At which pressure does the lattice parameter b of ZnCdSn2O4 (Imm2) come to 5.5441 Å, within 0.0030 Å? This is determined here by calculations with MACE-MPA-0+D3(BJ), carried out in MACE 0.3.16. Runs can be performed at 0, 1.5, 3 and 6 GPa, and at no settings in between.

A first calculation at 0 GPa returns 5.5971 Å.

At this point the result is too high. It is known that pressure usually shortens the lattice parameters. This points the search toward 3 GPa, where the value is 5.5687 Å.

A linear estimate from the last two results places the target near 5.6 GPa, so the next run is at 6 GPa, the closest available setting. It yields 5.5430 Å.

Since this falls within the tolerance, the search is finished.